The task is to find, among 15 crystals that contain gallium, a crystal with a mean nearest-neighbour distance of 1.88 Å give or take 0.02 Å. We work through the candidates one by one, using PBEsol+D3(BJ) in VASP 6.6.1.

The mean atomic mass of the candidates is already available and is listed here.

| candidate | structure | mean atomic mass (u) |
|---|---|---|
| GaAlAs2 | P3m1 | 61.6 |
| AlGa2N3 | P6_3mc | 34.7 |
| AlGa2P3 | P6_3mc | 43.2 |
| GaAs | zinc blende | 72.3 |
| AlGa2As3 | P3m1 | 65.2 |
| Ga3SbP2 | P3m1 | 65.5 |
| GaInSbP | Pmm2 | 84.3 |
| Ga3P2N | P3m1 | 47.5 |
| GaAlN2 | Pmn2_1 | 31.2 |
| GaBP2 | P-4m2 | 35.6 |
| AlGa2As3 | Imm2 | 65.2 |
| GaInSbN | Pmm2 | 80.1 |
| Ga4SbAs3 | P-43m | 78.2 |
| GaInSbAs | Pmm2 | 95.3 |
| GaP | zinc blende | 50.3 |

We can use what earlier results tell us about crystals that contain gallium. In these, the ones with a higher mean atomic mass mostly also have a larger mean nearest-neighbour distance, and this steers the search. The search opens with Ga3P2N, whose calculated mean nearest-neighbour distance is 2.14 Å. The result is above the target. We therefore move to a lower mean atomic mass and try GaAlN2 (31.2 u), which gives 1.89 Å. With that, this crystal meets the target of 1.88 Å, and no further candidates need checking.